This section determines the share of P replaced by As at which the formation energy of GaPO4 (P3_121) reaches −2.333 eV/atom, within 0.030 eV/atom, using r2SCAN calculations in the unnamed code. Runs can be carried out at 0, 33.3, 66.7 and 100 %, and at no other setting.

The first run, at 100 %, gives −1.652 eV/atom. The value from the first run, made at the end of the available range, is too high. The search accordingly moves to the settings that remain on one side, beginning with 33.3 %, which gives −2.092 eV/atom. The last step did not go far enough, so 0 % follows, with a result of −2.313 eV/atom. This value lies within the tolerance of the target, so the search stops here.

The runs described above are listed below in the order in which they were performed.

| share replaced (%) | formation energy (eV/atom) |
|---|---|
| 100 | −1.652 |
| 33.3 | −2.092 |
| 0 | −2.313 |